**Search over biaxial strain in the (001) plane for a chosen density of PdSi (Pnma)**

The question is which biaxial strain in the (001) plane brings the density of PdSi (Pnma) to 7.47 g/cm³, within 0.01 g/cm³. Each run uses PET-OMat-S in UPET. The search is limited to runs at -0.75, 0, +0.75 and +1.5 %.

A first calculation at 0 % yields 7.42 g/cm³.

The current value is too low. As stretching a crystal usually lowers its density, the search steps to -0.75 % and obtains 7.47 g/cm³. This is within tolerance of the target, 7.47 g/cm³, and the search ends after two runs.